We look for the biaxial strain in the (0001) plane that brings the band gap of Ga2O3 (R-3c) to 2.88 eV, with a tolerance of 0.04 eV. The calculations use vdW-DF as implemented in SIESTA 5.4.2. The geometries were taken from an earlier relaxation carried out with r2SCAN. The calculations are limited to a fixed set of settings, namely -2.4, -1.2, 0, +1.2 and +2.4 %.

A first calculation at 0 % yields 2.97 eV. The value is above the target. One run alone cannot tell us the direction, so we try -2.4 % next and obtain 3.29 eV. A straight line through the last two runs reaches the target at about +0.7 %. The nearest available setting is +1.2 %, which gives 2.75 eV. The search ends without a setting that meets the tolerance. The target of 2.88 eV lies between the results for 0 % and +1.2 %, two neighbouring settings, but neither is close enough. The nearer of the two is 0 %, with 2.97 eV, and a straight line between the two results reaches the target at about +0.5 %.

The runs discussed so far are gathered below, listed in the sequence in which they were done.

```
strain (%)  band gap (eV)
0                    2.97
-2.4                 3.29
1.2                  2.75
```